## The biaxial strain in the (110) plane at which FeNi6Pt (P4/mmm) reaches the wanted volume per atom

I looked for the biaxial strain in the (110) plane at which FeNi6Pt (P4/mmm) has a volume per atom of 11.211 Å³, within 0.010 Å³. The runs used EAM in LAMMPS. The calculations can only be done at -1, -0.5, 0, +0.5 and +1 %, so those are the values to pick from.

At 0 %, the result was 11.185 Å³.

We are too low at this point. It is known that stretching a crystal usually gives it more volume. That points to +1 %, which gives 11.319 Å³.

0 % and +1 % give results on either side of the target. So I went to +0.5 % in between, which gave 11.251 Å³.

I could not reach 11.211 Å³. The neighbouring settings 0 % and +0.5 % bracket it, but both results are outside the tolerance. 0 % is closest, with 11.185 Å³. A straight line between them crosses the target near +0.20 %.